# Screening films with (10-10) faces for a target surface energy

We look among 11 films with (10-10) faces for one with a surface energy of 1.470 J/m², within 0.100 J/m². The surface energy is calculated for one candidate at a time, with r2SCAN in VASP 6.6.1. The mean nearest-neighbour distance of the candidates, from earlier calculations, is listed below.

```
candidate        crystal structure    film  mean nearest-neighbour distance (Å)
HfAlNi(10-10)                P-62m  17.7 Å                                2.528
Hf2TiC3(10-10)               P-3m1   8.3 Å                                2.125
CdTe(10-10)               wurtzite  15.8 Å                                2.803
InSb(10-10)               wurtzite   4.0 Å                                2.811
TaN(10-10)                   P-62m   7.5 Å                                2.087
Sc2Al(10-10)              P6_3/mmc   8.4 Å                                2.866
Mg2Cu3Si(10-10)           P6_3/mmc   8.6 Å                                2.520
MgTe(10-10)                 P6_422  10.3 Å                                2.747
InAgO2(10-10)                 R-3m   3.8 Å                                2.057
ZnS(10-10)                  P6_3mc   4.4 Å                                2.179
NiCuSb2(10-10)               P-3m1  10.5 Å                                2.529
```

In earlier results for films with (10-10) faces, a lower surface energy mostly comes with a larger mean nearest-neighbour distance. Candidates are chosen with this in mind. A first calculation, for ZnS(10-10), gives 0.909 J/m². Since the value is too low, we try InAgO2(10-10). Its mean nearest-neighbour distance of 2.057 Å is smaller. The result is 1.498 J/m². This crystal matches the target of 1.470 J/m². No further candidates are needed.